Picking one of the films that contain sulfur by its electron affinity

Among 14 films that contain sulfur, we looked for one with an electron affinity of 5.589 eV, within 0.100 eV. The electron affinity was calculated with HSE06 in VASP, candidate by candidate. A prior relaxation with PBE supplied the crystal structures.

Each candidate had a band gap from previous calculations. These values are listed below.

\begin{tabular}{lrrr}
\hline
candidate & crystal structure & film & band gap (eV) \\
\hline
MgCdS2(11-20) & P3m1 & 8.2 Å & 3.502 \\
Al2CS(11-20) & R3m & 8.6 Å & 1.333 \\
Si7Te2S12(110) & – & 14 Å, Te at the surface & 2.503 \\
MgSnPb4S6(110) & P2/m & 10.8 Å & 1.177 \\
Zn2SeS(11-20) & R3m & 4.0 Å & 3.671 \\
Mg5Se2S3(11-20) & R3m & 4.1 Å & 3.893 \\
ZnHg2SeS2(11-20) & P3m1 & 4.2 Å & 2.446 \\
LiScS2(11-20) & R-3m & 7.4 Å & 3.086 \\
AgGaS2(110) & – & 8 Å, S at the surface & 2.762 \\
In2S3(0001) & R-3c & 11.9 Å & 1.744 \\
CsGaS2(001) & C2/c & 5.5 Å & 3.797 \\
NaBiS2(11-20) & R-3m & 4.1 Å & 3.057 \\
Zn3Te2S(100) & I-4m2 & 4.2 Å & 2.752 \\
TiS2(001) & Fd-3m & 9.8 Å & 0.944 \\
\hline
\end{tabular}

Among films that contain sulfur, a larger band gap had mostly gone with a smaller electron affinity in earlier results. We used this to choose. First came MgCdS2(11-20). Its electron affinity was 3.505 eV. This was too low. We picked Al2CS(11-20), with a smaller band gap of 1.333 eV. The result was 3.738 eV. The value fell short, so we moved to a smaller band gap. TiS2(001), at 0.944 eV, gave 5.496 eV. This was the one. It met the target of 5.589 eV, and the search ended after three runs.